# Which biaxial strain in the (11-20) plane gives InAg9Sn2 (P-6m2) the wanted volume per atom

Runs with PBE in VASP determine at which biaxial strain in the (11-20) plane the volume per atom of InAg9Sn2 (P-6m2) equals 19.88 Å³, within 0.02 Å³. The search is limited to the settings -2.4, -1.2, 0, +1.2 and +2.4 %.

The first run, at 0 %, gives 19.94 Å³. Because stretching a crystal usually gives it more volume, a result that is too high points to −1.2 % as the next setting. That run gives 19.89 Å³. The target of 19.88 Å³ is met within the tolerance, so no further run is needed.